## A crystal with a chosen density among crystals that contain oxygen

There are 10 crystals that contain oxygen to choose from. We want one with a density of 6.556 g/cm³, give or take 0.200 g/cm³. We calculate one candidate at a time with SevenNet-l3i5 in SevenNet. The table below gives the known mean atomic mass of every candidate.

| candidate | structure | mean atomic mass (u) |
|---|---|---|
| BaHfAl2O6 | I-42m | 47 |
| BaAu2PbO4 | C2/m | 100 |
| ZrTiSi2N4O2 | P1 | 28 |
| Sr2ScNbO6 | P4/mmm | 41 |
| Zr2SnPbO6 | Pmm2 | 60 |
| Rb6AlTlO6 | Cm | 60 |
| GeSnO3 | cubic perovskite | 48 |
| Nb2O5 | I4/mmm | 38 |
| Mg2HfTiO6 | P4mm | 37 |
| Ca3HgO4 | P4/mmm | 48 |

Among crystals that contain oxygen, a higher mean atomic mass mostly goes with a higher density. This is known from earlier results. It guided my choice.

First we calculate Ca3HgO4. It gives 5.539 g/cm³.

The result is below the target. The next candidate should have a higher mean atomic mass. We choose Zr2SnPbO6, at 60 u. It gives 6.630 g/cm³.

That matches the target of 6.556 g/cm³ within the tolerance. The search ends with this crystal.